# Search over biaxial strain in the (001) plane for a target volume per atom in Ni5Pd3 (Pm)

We look for the biaxial strain in the (001) plane that gives Ni5Pd3 (Pm) a volume per atom of 12.05 Å³, to within 0.03 Å³, using PBEsol in the unnamed plane-wave code. The setup allows runs at -2.4, -1.2, 0, +1.2 and +2.4 % and at no other settings.

The run at +2.4 % gives 12.50 Å³. We know that stretching a crystal usually gives it more volume. With the value too high, the next setting is +1.2 %, and it returns 12.36 Å³. A straight line through the last two runs reaches the target at about −1.5 %. The nearest available setting is −1.2 %, and it gives 12.05 Å³. This meets the target of 12.05 Å³, so no further runs are needed.

Here are the runs from this entry, in the order they ran.

```
strain (%),volume per atom (Å³)
2.4,12.50
1.2,12.36
-1.2,12.05
```